Among 11 crystals of the Cu3Au type that contain nickel, one with a formation energy of −0.4133 eV/atom ± 0.0200 eV/atom is sought. Each candidate is calculated in turn, using PBEsol in VASP. Known mean atomic mass for all candidates:

| candidate | mean atomic mass (u) |
|---|---|
| Ni3Ru | 69.3 |
| NiCu3 | 62.3 |
| Ni3Ag | 71.0 |
| AlNi3 | 50.8 |
| ScNi3 | 55.3 |
| Ta3Ni | 150.4 |
| Ni3Sn | 73.7 |
| Cd3Ni | 99.0 |
| Ni3Au | 93.3 |
| Ni3Pb | 95.8 |
| Ni3Cu | 59.9 |

Guide for the choice: in earlier results on crystals of the Cu3Au type that contain nickel, those with a higher mean atomic mass mostly had a higher formation energy.

Candidate 1, Ni3Ag: formation energy 0.2223 eV/atom. Above target. AlNi3, whose mean atomic mass is lower at 50.8 u, gives −0.4491 eV/atom. From a straight line through the last two points, the target corresponds to a mean atomic mass of about 51.9 u. ScNi3, at 55.3 u, comes nearest among those left and yields −0.4039 eV/atom. This is the crystal that was sought. The search ends.